## Searching among point defects in crystals that contain selenium for a given change in volume per atom

We look among 8 point defects in crystals that contain selenium for one with a change in volume per atom of 1.329 %, within 0.100 %. The candidates are calculated one after the other with PBE+D3(BJ), using GPAW. Previous calculations provide the distance to the site's neighbours of each candidate, and the table below gathers them together.

| candidate | crystal structure | defect | mean distance to neighbours (Å) |
|---|---|---|---|
| ZrHfTeSe3 | Pm | In-doped, cell of 24 atoms | 2.804 |
| GeSnSe4 | P-3m1 | In-doped, cell of 24 atoms | 2.722 |
| GaInTeSe | P-6m2 | 25% Si | 2.564 |
| Ga3InSe4 | P3m1 | 6.25% Sb, −1% biaxial strain in the (0001) plane | 2.832 |
| ZrSnSe2S2 | P3m1 | Bi-doped, cell of 24 atoms | 2.732 |
| Ga8Te3Se4S | P3m1 | Zn-doped, cell of 48 atoms | 2.436 |
| WMo3TeSe7 | Cm | As-doped, cell of 24 atoms | 2.530 |
| MoTeSe | Pmma | In-doped, cell of 24 atoms | 2.861 |

Earlier results for point defects in crystals that contain selenium show that those with a larger distance to the site's neighbours mostly have a larger change in volume per atom. This guides the choice of the next candidate. For the first candidate, In-doped GeSnSe4, the change in volume per atom comes out at −2.335 %. Since the value falls short of the target, the next candidate should have a larger distance to the site's neighbours. This is Ga3InSe4 with 6.25% Sb, at 2.832 Å, which yields 1.238 %. This crystal is therefore the one we were looking for, and no further candidates need checking.